## Dependence of the volume per atom of SnPbTeSe (P2_1/m) on biaxial strain in the (100) plane

The question was at which biaxial strain in the (100) plane the volume per atom of SnPbTeSe (P2_1/m) comes to 30.3 Å³, within 0.1 Å³. We answered it with PBEsol calculations in VASP 6.6.1. Runs can be performed at -2.4, -1.2, 0, +1.2 and +2.4 %, and at no other setting.

A first calculation at 0 % yielded 29.7 Å³. So far the result is too low. It is known that stretching a crystal usually gives it more volume. The search therefore moves to +2.4 %. There the value is 30.6 Å³. A straight line through the last two runs reaches the target at about +1.6 %. The nearest available setting is +1.2 %, which gave 30.1 Å³. The search ends without a suitable setting. The neighbouring settings +1.2 % and +2.4 % bracket the target of 30.3 Å³. Both results lie outside the tolerance. The nearer result is 30.1 Å³, obtained at +1.2 %. Linear interpolation places the target at about +1.7 %.